Calculations with r2SCAN+rVV10 in VASP are used to find the share of S replaced by Te that brings the lattice parameter a of WSeS (Pm) to 5.91 Å, within 0.02 Å. Calculations are available only at the following settings: 0, 25, 50, 75 and 100 %.

The first run, at 0 %, gives 5.60 Å. Since the first run sat at the edge of the available settings and fell short, the next run uses 50 % from the remaining side. The result is 5.75 Å. The change was in the right direction but too small. Going on to 75 % gives 5.82 Å.

The last step went the right way but not far enough, so the next run is at 100 %. It gives 5.92 Å. This is within the tolerance, which ends the search after four runs. An interpolation between the runs gives about 97.5 % for exactly 5.91 Å.